Goal for CuRu (R-3m): find the share of Cu replaced by Ag that gives a lattice parameter a of 2.68 Å, to within 0.01 Å. Runs are done in VASP 6.6.1 at the PBEsol level. Calculations are limited to 0, 25, 50, 75 and 100 %.

Starting at 25 %, the calculation gives 2.63 Å. Since the value is too low and the trend is unknown, a test run follows at 75 %: 2.68 Å. Close enough to 2.68 Å. Stopped after two runs.